Among 10 crystals of space group C2, one with a minimum direct gap of 7.1 eV, within 0.2 eV, was sought by calculating candidates in sequence with VASP 6.6.1 and mBJ. I took the structures from an earlier relaxation with PBE. The following table gives the known mean atomic mass for every candidate.

| candidate | mean atomic mass (u) |
|---|---|
| Al2Au2TeSe3 | 101.55 |
| Ti2GeO6 | 29.37 |
| Si3SnO8 | 27.58 |
| Si2SnS6 | 40.80 |
| Si2GeO6 | 24.98 |
| Al2Cu2TeSe3 | 68.20 |
| Si3GeO8 | 23.74 |
| B3BiO6 | 33.74 |
| SnSiO4 | 35.13 |
| Al2Ag2TeSe3 | 79.28 |

The choice was guided by earlier results for crystals of space group C2, in which a higher mean atomic mass mostly came with a smaller minimum direct gap.

I began with SnSiO4, which gave 4.6 eV. As the result was below the target, the next candidate needed a lower mean atomic mass. Si3GeO8, with 23.74 u, gave 7.2 eV. With this result inside the tolerance, this crystal is the one sought, found after two runs.